The question addressed here is at which share of Se replaced by I the distance to the site's neighbours of BeSe (zinc blende) equals 2.24 Å to within 0.02 Å. Calculations with r2SCAN in VASP 6.6.1 are used to answer it. The available runs are restricted to the settings 0, 3.7, 6.25 and 12.5 %.

The initial run is made at 3.7 % and gives 2.52 Å. The value is too high, but one run alone does not indicate the direction of change, so a second run follows at 6.25 %, giving 2.58 Å. The last change went in the wrong direction. The next run is therefore placed on the other side, at 0 %, and gives 2.24 Å. The result agrees with the target of 2.24 Å within the tolerance, so no further run is needed.